We look for a band gap of 0.631 eV, within 0.070 eV, among 14 crystals of space group P-4m2. The band gap is calculated with r2SCAN in the unnamed code, one candidate at a time. We already know the formation energy of each candidate from earlier calculations:

```
candidate   formation energy (eV/atom)
ZrTaC2                          -0.380
LaNbO4                          -3.050
InCuSe2                         -0.555
LuNbO4                          -3.222
CdHgTeS                         -0.418
HfTiS4                          -1.329
AlGaIn2P4                       -0.484
Si3SnO8                         -2.544
Ga3AsP2                         -0.497
Hf2AgSb3                        -0.379
Li4Ag2BiSb                      -0.445
NbBiO4                          -2.026
Hg4Te3Se                        -0.205
AlGaIn2Sb4                      -0.227
```

Earlier results for crystals of space group P-4m2 show that those with a higher formation energy mostly have a smaller band gap. We use this to guide the choice.

The first candidate is ZrTaC2. Its band gap comes out as 0.000 eV. The result is too low. We move to a lower formation energy and take HfTiS4 (-1.329 eV/atom). It gives 0.496 eV. This is too low, so we go to a crystal with a lower formation energy. That is NbBiO4, with -2.026 eV/atom. Its result is 0.743 eV. After three runs, the search stops here without a match. The results so far, read together with the rule that guided the search, put the wanted formation energy between -2.026 eV/atom and -1.329 eV/atom. None of the untried candidates falls in that range. The closest result was for NbBiO4, at 0.743 eV.